Among 15 crystals that contain silicon, which one has a minimum direct gap of 6.147 eV? The tolerance is 0.200 eV. Candidates are calculated one after another with SCAN in GPAW 26.7.0. Before these calculations, all structures had been relaxed with r2SCAN. Each candidate's mean atomic mass is already known. The table below shows these values.

| candidate | structure | mean atomic mass (u) |
|---|---|---|
| SiSn | wurtzite | 73.4 |
| Si3Ge | P-4m2 | 39.2 |
| Ag3SiP7 | P2_1/m | 51.7 |
| SiSn3O8 | Immm | 42.7 |
| SiGe | P3m1 | 50.4 |
| Si3CO8 | Fmm2 | 18.7 |
| TaAlSiGeO8 | I-4m2 | 36.4 |
| WSi2 | P6_222 | 80.0 |
| ZrSi3O8 | Fmm2 | 25.3 |
| SiGe3 | P-4m2 | 61.5 |
| WSi2 | P6_422 | 80.0 |
| SiGe | zinc blende | 50.4 |
| TiSi3O8 | Fmm2 | 21.7 |
| Si11Ge | C2 | 31.8 |
| HfSi3O8 | Fmm2 | 32.6 |

Within crystals that contain silicon, the mean atomic masses and minimum direct gaps from earlier results mostly move in opposite directions. A higher mean atomic mass thus points to a smaller minimum direct gap. This guides which candidate is tried next.

The first candidate is Ag3SiP7. Its minimum direct gap comes out as 0.675 eV. The value is below the target. The next candidate needs a lower mean atomic mass. Si3CO8 has 18.7 u and gives 6.010 eV. This crystal meets the requirement. The search ends after two runs.